Search over strain along [0001] under uniaxial stress for a wanted density of Al5C3N (P6_3/mmc)

Calculations with PBEsol in VASP 6.6.1 were used to find the strain along [0001] under uniaxial stress at which Al5C3N (P6_3/mmc) has a density of 3.07 g/cm³, within 0.01 g/cm³. Calculations are restricted to the settings -2, -1, 0, +1 and +2 %, and no others can be run.

The search was started at -2 %, where 3.11 g/cm³ was obtained. So far the value is too high. The next setting, 0 %, was picked on the side indicated by the fact that stretching a crystal usually lowers its density, and it gave 3.07 g/cm³. The target of 3.07 g/cm³ is met within the tolerance, so no further runs were needed.